The aim was to find which of 11 crystals that contain germanium has a bulk modulus of 103 GPa to within 5 GPa. Candidates were calculated one after another with VASP 6.6.1 at the PBE level.

Values of the formation energy are available from earlier calculations for all candidates and are collected in the following table.

| candidate | formation energy (eV/atom) |
|---|---|
| SiGe2SnO8 (Cmm2) | -1.80 |
| TaNbGe2 (P4/mmm) | 0.01 |
| HfGeSn2O8 (Immm) | -2.06 |
| HfSiGeSnO8 (Pmmm) | -2.17 |
| Ge7Sn (P-43m) | 0.03 |
| TiTaGe2 (Amm2) | -0.29 |
| SiGe (R-3m) | 0.02 |
| Sc2SiGeO7 (Cm) | -2.85 |
| Si2GeSnC2 (P3m1) | 0.40 |
| NaSiGeN3 (Cm) | -0.62 |
| SiGe (P-6m2) | 0.04 |

The choice of the next candidate was based on earlier results for crystals that contain germanium, according to which a higher formation energy is mostly accompanied by a lower bulk modulus. The first candidate was TaNbGe2, for which a bulk modulus of 148 GPa was obtained. This result is too high, so a crystal with a higher formation energy was chosen next: Si2GeSnC2, whose formation energy is 0.40 eV/atom. It gave 106 GPa. This crystal is therefore the one that was sought, and the search was ended.